### Control of mean nearest-neighbour distance in HgSe (zinc blende) by pressure

At which pressure does the mean nearest-neighbour distance of HgSe (zinc blende) reach 2.56 Å, within 0.01 Å? This is answered by calculations with AM05 in Quantum ESPRESSO 7.5. For this question, the available settings are 0, 2, 4, 6 and 8 GPa only.

At 0 GPa, the starting point, the result is 2.66 Å. Result so far: too high. Physical basis for the next step: pressure usually brings the atoms closer together. Next setting: 4 GPa, giving 2.60 Å. From a linear estimate based on the last two runs, the target should be reached at roughly 6.7 GPa. The nearest available setting is 6 GPa, so the next run is made there. It gives 2.58 Å. A linear estimate gives about 8.0 GPa. The next run uses the nearest available setting, 8 GPa, and yields 2.56 Å. Since this value is within the tolerance, no further run is needed. In total, the search took four runs.